We search 10 films that contain silicon for a net spin moment per atom of 0.289 μB, within 0.050 μB, using PBEsol calculations in VASP 6.6.1, one candidate after another. Earlier calculations give the mean nearest-neighbour distance of each candidate, listed in the table below.

```
candidate         crystal structure                    film  mean nearest-neighbour distance (Å)
CoSi(110)                 CsCl type                  11.7 Å                                 2.33
CoNiSiGe(110)                  Pmm2                   6.7 Å                                 2.32
CoRuSi2(100)                   P2_1                   4.6 Å                                 2.31
MnSiSb2(11-20)                 P3m1                   4.0 Å                                 2.55
CoRuSiGe(100)                  P2_1                  13.9 Å                                 2.33
VSi2(0001)                   P6_222                   6.3 Å                                 2.47
NdMn2Si2(100)                I4/mmm                   3.9 Å                                 2.47
Mo3Si3S2O10(100)                  –  10 Å, S at the surface                                 1.86
VPtSi(110)             half-Heusler                   4.1 Å                                 2.39
CrCo2Si(110)                Heusler                   3.9 Å                                 2.33
```

Among films that contain silicon, earlier results show that a larger mean nearest-neighbour distance mostly goes with a larger net spin moment per atom. We use this to choose the next candidate. We start with NdMn2Si2(100). Its net spin moment per atom comes out as 1.848 μB. That is too high, so the next candidate should have a smaller mean nearest-neighbour distance: Mo3Si3S2O10(100), with 1.86 Å. It gives 0.026 μB. Since the result is too low, we pick a crystal with a larger mean nearest-neighbour distance, namely CoRuSi2(100) (2.31 Å), and get 0.000 μB. For CoRuSi2(100), the value moved the wrong way. The mean nearest-neighbour distance alone does not decide the outcome, so we keep going. With the value below the target, VPtSi(110) is chosen for its larger mean nearest-neighbour distance of 2.39 Å. It yields 0.339 μB. The search among the candidates therefore ends with this crystal, whose result lies within the tolerance.